# Which of the crystals that contain caesium meets a set maximum zone-centre phonon frequency without LO shift

Target: a maximum zone-centre phonon frequency without LO shift of 524.79 cm⁻¹, within 20.00 cm⁻¹, from a pool of 11 crystals that contain caesium. Each run covers one candidate, using MACE-MPA-0 in MACE. From earlier calculations, the volume per atom of every candidate is already known:

| candidate | volume per atom (Å³) |
|---|---|
| CsNaSe (half-Heusler) | 42.233 |
| Cs2NaLaCl6 (P4/mmm) | 35.304 |
| Cs2Zn3SeN2 (P6/mmm) | 29.880 |
| CsNaI2 (P-3m1) | 46.234 |
| Cs2AuBiI6 (P4/mmm) | 47.244 |
| CsLuBr2Cl2 (R3m) | 34.166 |
| CsCN (Amm2) | 26.815 |
| Cs3PtF5 (P4/mbm) | 24.257 |
| CsBaI3 (Cmcm) | 54.975 |
| Cs2YAuI6 (P4/mmm) | 47.447 |
| Cs2Tl2Br3Cl3 (Fmm2) | 39.461 |

For crystals that contain caesium, earlier results mostly pair a larger volume per atom with a lower maximum zone-centre phonon frequency without LO shift. Candidates are picked with this in mind.

1. Starting from CsNaSe, the calculated maximum zone-centre phonon frequency without LO shift is 94.78 cm⁻¹.
2. With the result too low, we turn to Cs2NaLaCl6, which has a smaller volume per atom (35.304 Å³). Result: 267.18 cm⁻¹.
3. A linear estimate based on the last two results gives a volume per atom of about 24.950 Å³. Of the remaining crystals, Cs3PtF5 is closest at 24.257 Å³, and its result is 517.60 cm⁻¹.

Here the search ends, since this is the crystal that was looked for.